Which biaxial strain in the (0001) plane brings the mean nearest-neighbour distance of Hf2Ti2AlN3 (P6_3/mmc) to 2.267 Å, within 0.002 Å, was established by successive r2SCAN calculations with VASP. Only the settings -2, -1, 0, +1 and +2 % can be examined, as the runs are restricted to these values.

The search begins at 0 %, where the value is 2.249 Å.

It is known that stretching a crystal usually moves its atoms apart. As the result so far was too low, the search continued with +1 %, yielding 2.259 Å.

According to a linear estimate from the last two runs, the target lies near +1.8 %. At +2 %, the nearest setting available, the calculation yields 2.268 Å.

This lies within the tolerance, and the search ended there.